Out of 14 crystals of three elements, we want the one with a minimum direct gap of 1.6 eV, give or take 0.1 eV. Each candidate gets its own LDA run in CP2K. We didn't relax the structures in this step. They'd been relaxed with r2SCAN before. We don't have to calculate the mean atomic mass. It's already known for every candidate:

```
candidate  structure  mean atomic mass (u)
ZnCdSe2        P-4m2                    84
GaBN2           P3m1                    27
MgCdS2           R3m                    50
Al5GaN6        P-6m2                    24
ZrSO          P4/nmm                    46
CsMnI3      P6_3/mmc                   114
MgHgTe2          R3m                   120
ScAl3N4           Pm                    23
CaTiO3          Pnma                    27
ZrSiC2          P3m1                    36
NaSbO3           R-3                    39
Zn5Te2Se3        R3m                    82
Mg2Cd3Te5        R3m                   102
CsAgCl2         Cmcm                    78
```

In crystals of three elements, earlier results link the two the other way round. A higher mean atomic mass mostly means a smaller minimum direct gap. We let that steer the choice.

The first run is CaTiO3, and it gives 2.3 eV.

That's above the target. We go for a higher mean atomic mass: MgCdS2, with 50 u. Result: 1.6 eV.

Good. This is the crystal we wanted.